Setting the lattice parameter c of Ag6AsPS6 (R3) by varying the pressure

Calculations with PET-MAD-S 1.6 in UPET 0.3.1 are used to find the pressure at which Ag6AsPS6 (R3) has a lattice parameter c of 8.83 Å, to within 0.02 Å. No settings other than 0, 0.5, 1 and 1.5 GPa were considered in the runs.

At 0 GPa, the first run yields 9.09 Å. The result is too high, and pressure usually shortens the lattice parameters. The next setting is therefore 1 GPa, for which 8.84 Å is obtained. With this, the tolerance is satisfied. In total, two runs were made.